## Reaching a chosen volume per atom in In4As3P (Pmm2) by adjusting the biaxial strain in the (001) plane

We determine the biaxial strain in the (001) plane at which the volume per atom of In4As3P (Pmm2) reaches 28.252 Å³ within 0.050 Å³, using PET-MAD-S 1.6 calculations in UPET. Runs are available at -2.4, -1.2, 0, +1.2 and +2.4 % and at no intermediate values.

Starting from 0 %, the result is 27.719 Å³. Physical reasoning sets the next step: stretching a crystal usually gives it more volume. As the value is too low, the search continues at +1.2 % and obtains 27.978 Å³.

Next comes +2.4 %, the setting closest to the linear estimate of about +2.5 %. It gives 28.230 Å³. Since this matches the target of 28.252 Å³ within the tolerance, no further runs are needed.